**Looking through crystals of space group P4/mmm for the right elastic constant C12**

We have 12 crystals of space group P4/mmm and want one whose elastic constant C12 is 66 GPa, give or take 5 GPa. The elastic constant C12 is calculated with UPET at the PET-MAD-S 1.6 level, one crystal at a time.

The table below lists the mean nearest-neighbour distance of each candidate, taken from earlier calculations.

```
candidate	mean nearest-neighbour distance (Å)
Ag3Au	2.909
TiAgRu2	2.650
Ta2NbRu3	2.702
MoTeS6	2.355
SnPbB12	1.881
In2CN	2.350
Cs2LiGaI6	3.060
YAlN2	2.288
TaVCN	2.144
TiInRu2	2.688
NaCuI2	3.012
LiAgCl2	2.712
```

For crystals of space group P4/mmm, earlier results suggest that the elastic constant C12 is mostly lower where the mean nearest-neighbour distance is larger. This is our guide in choosing the next candidate. The search starts with TaVCN, for which we obtain 317 GPa. The result is above the target, so the next candidate should have a larger mean nearest-neighbour distance. We choose Cs2LiGaI6, with 3.060 Å, and get 8 GPa. Using a linear estimate from the last two results, the target should lie at a mean nearest-neighbour distance of about 2.888 Å. The nearest candidate left is Ag3Au, at 2.909 Å, which gives 61 GPa. This lies within the tolerance, so we have found our crystal after three runs.